Here the biaxial strain in the (0001) plane is varied until the minimum direct gap of Al2GaInN4 (P3m1) comes to 1.088 eV, allowing 0.008 eV either way. Each run is a PBE calculation in Quantum ESPRESSO 7.5. Runs can be set up at -2, -1, 0, +1 and +2 %, but not at any setting other than these.

A first run at 0 % comes out at 1.199 eV. This is too high. One run does not show which direction to move in, so the second run is at −2 %, giving 1.092 eV. That counts as a match for the target, and the search is finished after two runs.